Using LDA in PySCF, we calculate the minimum direct gap of 8 crystals that contain indium one at a time until one comes to 0.14 eV, within 0.02 eV. The geometries were not relaxed in this step, but earlier with PBE+D3(BJ). Each candidate comes with a known mean atomic mass, as listed below.

```
candidate,mean atomic mass (u)
In2SeS (P6_3mc),85.17
In2Se2S (Cm),83.93
InSe (P6_3/mmc),96.90
InTe (P6_3/mmc),121.21
InTeCl (P6_3mc),92.62
InS (P6_3/mmc),73.44
Ga3InSe4 (P3m1),79.98
Ga3InS4 (P3m1),56.53
```

Earlier results for crystals that contain indium show that those with a higher mean atomic mass mostly have a smaller minimum direct gap, and we use this to guide the choice.

1. For the first candidate, InTeCl, the calculation gives 0.65 eV.
2. That is too high, so next comes a crystal with a higher mean atomic mass: InTe, whose mean atomic mass is 121.21 u. It gives 0.15 eV.

This is the crystal we were looking for, and the search ends here.